We look for a band gap of 2.580 eV, within 0.200 eV, among 12 crystals of three elements. Each candidate is calculated in turn with HSE06@PBE in GPAW 26.7.0. All structures used here come from an earlier relaxation with r2SCAN+D3(BJ). For every candidate the mean atomic mass is known in advance. It is given in the table below.

```
candidate  structure  mean atomic mass (u)
Sn3Se5S           Cm                    87
ZrHfSe4         P2/c                    98
AlHO2         Cmc2_1                    15
LiHO          P4/nmm                     8
Hf4Se3S5          Cm                    93
CdSnO2        P2_1/m                    66
AlB2N3           R32                    15
In8Se5S3          Cm                    88
B3PN2           Amm2                    15
GaIn3Se4          Pm                    91
B2AsN             C2                    28
AuPF4           Cmmm                    51
```

To choose among the candidates, we use what earlier results show for crystals of three elements: a higher mean atomic mass mostly comes with a smaller band gap.

The search begins with GaIn3Se4, whose band gap is 1.060 eV. Below the target. Next is AuPF4, with a mean atomic mass of 51 u, which is lower. The calculation gives 0.000 eV. The result for AuPF4 moved away from the target, against the rule of thumb. So mean atomic mass alone does not settle it, and the search goes on. Since the value lies below the target, we take LiHO, whose mean atomic mass is lower at 8 u. Its result is 6.185 eV. Through the last two results a straight line suggests a mean atomic mass near 33 u. B2AsN, at 28 u, is the nearest of the remaining candidates and gives 2.389 eV. The result is within the tolerance. This is the crystal we were searching for.